## Determination of the pressure at which CoGe (P2_13) attains a prescribed lattice parameter a

The pressure at which the lattice parameter a of CoGe (P2_13) reaches 4.5209 Å, within 0.0030 Å, is determined from calculations with PBEsol in Quantum ESPRESSO. Runs can be carried out at 0, 2, 4, 6 and 8 GPa and at no other settings.

At 0 GPa, a value of 4.5662 Å is obtained.

It is known that pressure usually shortens the lattice parameters. With the value so far too high, 2 GPa was therefore calculated next, giving 4.5505 Å.

The last two runs define a straight line that meets the target near 5.8 GPa. The closest setting that can be used is 6 GPa, which gives 4.5203 Å.

The result therefore agrees with the target of 4.5209 Å within the tolerance, so no further runs were made. In total, three runs were required.